The band gap of Al4Ga2As3P3 (Pm) depends on the biaxial strain in the (001) plane. We look for the biaxial strain in the (001) plane at which it equals 1.909 eV, within 0.008 eV. All runs use HSE06@PBE in GPAW. All crystal structures had been optimized with r2SCAN before the calculations. Only the settings -1.5, -1, -0.5 and 0 % are available for the calculations.

We begin at 0 %. The result is 1.959 eV. The first setting lies at the end of the range. Its value is too high. So the search continues on the one side that is left, with -1 %. This gives 1.862 eV. From the last two points, a straight line predicts the target at roughly -0.52 %. We choose -0.5 %, which is closest. The result is 1.914 eV. This is within the tolerance. The search ends here.